Matching a wanted surface energy within films that contain boron

This section describes a search over 15 films that contain boron. The target is a surface energy of 2.35 J/m², with a tolerance of 0.10 J/m², and each surface energy is computed with LDA in CP2K 2026.2, one candidate at a time.

The candidates and their mean nearest-neighbour distance, as known from earlier calculations, are these:

| candidate | crystal structure | film | mean nearest-neighbour distance (Å) |
|---|---|---|---|
| Al3InBAs5(11-20) | R3m | 7.9 Å | 2.32 |
| NiB(001) | Cmcm | 8.9 Å | 1.90 |
| AlBBiAs(11-20) | R3m | 5.9 Å | 2.13 |
| BSbO4(100) | I-4 | 9.6 Å | 1.52 |
| CaGeBP(100) | P4/nmm | 8.0 Å | 2.17 |
| Al2In2BAs5(010) | Cm | 7.9 Å | 2.31 |
| LaCo2B2(100) | I4/mmm | 7.1 Å | 2.10 |
| ScBSe3(100) | I-4m2 | 5.4 Å | 2.21 |
| AlBSb2(11-20) | R3m | 8.1 Å | 2.34 |
| B6P(10-11) | R-3m | 9.5 Å | 1.74 |
| CoB(001) | Pnma | 7.8 Å | 1.89 |
| BAs(110) | zinc blende | 22.0 Å | 2.03 |
| BP(110) | zinc blende | 14.4 Å | 1.92 |
| AlB2N3(010) | Cm | 7.9 Å | 1.52 |
| LaB6(110) | Pm-3m | 8.8 Å | 1.85 |

In films that contain boron, as earlier results show, the surface energy mostly decreases as the mean nearest-neighbour distance becomes larger. This served as our guide in the search.

Our first candidate, CaGeBP(100), gives a surface energy of 0.81 J/m². Since the value is too low, the next choice is LaB6(110), with a smaller mean nearest-neighbour distance of 1.85 Å. Its result is 3.18 J/m². The next candidate is chosen with a straight line through the last two results, which meets the target at a mean nearest-neighbour distance of about 1.96 Å. This is closest to BP(110) (1.92 Å), which gives 2.41 J/m². This crystal is the one the search was after. Finding it took three runs in total.